We want to find, among 9 crystals that contain sulfur, a crystal whose minimum direct gap is 3.67 eV, allowing 0.08 eV. The minimum direct gap is calculated for one candidate after another with PW91 in ABINIT. Before these calculations, the structures had been relaxed with a different method, PBE.

Each candidate's mean atomic mass is known in advance. Here they are.

```
candidate        mean atomic mass (u)
ZnCdHgS3 (P3m1)                  79.1
MgS (rock salt)                  28.2
AgHgAsS3 (Cc)                    79.9
Mg2Zn3S5 (R3m)                   40.5
LuTlSeS (R3m)                   122.6
InHgAsS3 (Cc)                    81.1
KTaSO2 (P4mm)                    56.8
Cd3TeSeS (Imm2)                  96.0
KNbSO2 (P4mm)                    39.2
```

For crystals that contain sulfur, earlier results suggest that where the mean atomic mass is higher, the minimum direct gap is mostly smaller. That points us toward the next candidate.

We start with Mg2Zn3S5, which gives 2.25 eV. The result falls short of the target. Next comes MgS, with a lower mean atomic mass of 28.2 u, and it gives 3.64 eV. With this crystal the target of 3.67 eV is met, and the search ends after two runs.